We want to find the pressure that brings the lattice parameter a of Cu (hcp) to 2.475 Å, with a tolerance of 0.002 Å, using PET-OMAD-S calculations in UPET 0.3.1. In this exercise the calculations can be carried out only at the settings 0, 3, 6 and 9 GPa, so the answer must be chosen from among these values.

A first calculation at 0 GPa yields 2.518 Å.

At this stage the value is too high. It is known that pressure usually shortens the lattice parameters, and so the setting 6 GPa should bring the value closer to the target. The run gives 2.487 Å.

Drawing a straight line through the last two results, we expect the target near 8.3 GPa. We therefore run at 9 GPa, the closest setting available, and obtain 2.474 Å.

This falls within the tolerance, and with it the search ends after three runs in all.

The following table brings the runs together in the order in which they were made, so the steps of the exercise can be followed at a glance.

| pressure (GPa) | a (Å) |
|---|---|
| 0 | 2.518 |
| 6 | 2.487 |
| 9 | 2.474 |